The goal is the share of Zr replaced by Ti that brings the entropy at 298 K of ZrC (rock salt) to 15.0 J/(K·mol of atoms), with a tolerance of 0.2 J/(K·mol of atoms). The runs use PBEsol in VASP. The available runs cover 0, 25, 50, 75 and 100 % and no other settings.

The first run, at 75 %, gives 13.6 J/(K·mol of atoms).

To find the direction after a result below the target, we run at 100 % and obtain 11.9 J/(K·mol of atoms).

The last two runs, joined by a straight line, point to roughly 54 %. At 50 %, the nearest available setting, the result is 15.0 J/(K·mol of atoms).

The target of 15.0 J/(K·mol of atoms) is met within the tolerance, so no further run is needed.